LDA calculations in the unnamed plane-wave code, done one candidate at a time, are used to find which of 10 films that contain oxygen has an ionisation energy within 0.10 eV of 4.98 eV.

Earlier calculations provide the mean nearest-neighbour distance of all candidates, listed here.

```
candidate	crystal structure	film	mean nearest-neighbour distance (Å)
Ga2O3(001)	C2/m	22.3 Å	1.836
SiO2(001)	rutile	5.3 Å	1.658
Li2SiO3(110)	Cmc2_1	9.2 Å	1.672
YBiTeO2(100)	I4mm	3.9 Å	2.288
Sr2HfSnO6(100)	I4/m	11.3 Å	2.096
MgSiO3(11-20)	R-3	9.4 Å	1.767
BaBiClO2(100)	Cmcm	8.7 Å	2.395
ZrTi3O8(100)	Cmmm	9.7 Å	1.879
ScInO3(0001)	R-3	4.7 Å	1.992
CdO(10-10)	wurtzite	6.2 Å	2.078
```

Earlier results for films that contain oxygen show that those with a larger mean nearest-neighbour distance mostly have a lower ionisation energy, and we use this to guide the choice.

1. Starting with SiO2(001), we obtain 8.19 eV.
2. The value is too high. BaBiClO2(100), whose mean nearest-neighbour distance is larger at 2.395 Å, comes next and gives 4.92 eV.

This crystal therefore meets the target of 4.98 eV, and the search is complete.